So we have 13 crystals of space group Pm-3m to pick from. Target electronic permittivity: 3.055, tolerance 0.050. Calculations are r2SCAN in the unnamed code, one crystal at a time. The table below shows the band gap for each candidate. We have these from earlier calculations.

```
candidate,band gap (eV)
BaSr3O4,2.932
Cs3RbF4,6.000
Li8SO3,3.991
Ca3PbF8,5.500
SrCa3O4,3.901
Na3LiH4,4.114
Li4BrCl3,6.847
Ba3SrO4,2.509
Cs3RbH4,2.200
Mg3ZnO4,3.050
Ag4Br3Cl,1.213
Li4Cl3F,6.628
Li4Br3Cl,6.154
```

Here is a useful trend. Among crystals of space group Pm-3m, when the band gap is larger, the electronic permittivity is mostly lower. Earlier results show this. We follow it. We start with Li4Cl3F. Its electronic permittivity comes out at 2.636. The value is too low, so we move to a smaller band gap. We take Cs3RbF4 (6.000 eV) and get 2.219. With Cs3RbF4 we drifted away from the target. So there's more to it than the band gap. Let's continue. Since the value lies below the target, the search moves to a smaller band gap and takes SrCa3O4 (3.901 eV), which yields 3.528. The straight line through the last two results hits the target near 4.659 eV in band gap. Of the crystals left, Na3LiH4 is nearest, with 4.114 eV. It comes out at 3.013. That is within the tolerance of the target. So we have found it, after four runs.